Which of these 12 crystals of space group Pmm2 that contain sulfur has a minimum direct gap of 0.85 eV, give or take 0.03 eV? One candidate at a time, PBE calculations in GPAW answer that. Before these runs, all structures were relaxed with PBEsol. Each candidate's mean atomic mass is already available and listed here.

\begin{tabular}{lr}
\hline
candidate & mean atomic mass (u) \\
\hline
CaZr2PbS6 & 62 \\
Zn4TeSeS2 & 67 \\
Zr3TiS8 & 48 \\
Zn3HgTe3S & 101 \\
Cd3HgTe3S & 119 \\
Cd4TeSe2S & 96 \\
Mg3ZnSeS3 & 39 \\
Zn4TeSe2S & 72 \\
Zr3HfS8 & 59 \\
Mg3HgTe3S & 86 \\
ZnCdSeS & 72 \\
MgZnHg2S4 & 77 \\
\hline
\end{tabular}

To pick the next candidate, it helps that earlier results for crystals of space group Pmm2 that contain sulfur show the minimum direct gap mostly falling as the mean atomic mass rises: a higher mean atomic mass tends to mean a smaller minimum direct gap. For Zr3HfS8, the first candidate, the calculation gives 0.91 eV. Too high. Moving to a higher mean atomic mass, the next candidate is CaZr2PbS6 at 62 u, giving 0.85 eV. It falls within the tolerance, so the crystal has been found.